Which of 12 crystals of four elements has a Debye temperature of 604.7 K, within 10.0 K? Candidates are calculated one at a time with PET-MAD-S 1.6 in UPET 0.3.1. Earlier calculations give the volume per atom of each candidate:

```
candidate           volume per atom (Å³)
AlGaAsN (Pc)                       17.41
TiW2SnS8 (C2/m)                    20.54
NbRuMoC (P-6m2)                    13.27
Ru2SnSeS2 (Pc)                     17.90
Y2GaBP4 (Pm)                       20.20
ZrHfTi2N4 (Pmm2)                   10.67
TaNb2W3C5 (Cm)                     11.38
AgAuPd6Sn4 (P-3m1)                 17.41
TiTaCN (Cm)                        10.43
AlGa2SbP2 (Cm)                     22.89
Ba2Li2AsP (Pmm2)                   26.29
In3SbAsP (Cm)                      29.43
```

In earlier results on crystals of four elements, volumes per atom and Debye temperatures mostly move in opposite directions, a larger volume per atom going with a lower Debye temperature. The search relies on this.

Starting with In3SbAsP, the result is 228.4 K. Too low. A candidate with a smaller volume per atom is next, NbRuMoC (13.27 Å³), which gives 466.3 K. Since the value is too low, the next candidate is TiTaCN, whose volume per atom is smaller (10.43 Å³). Result: 601.3 K. This crystal is the one sought, and the search ends.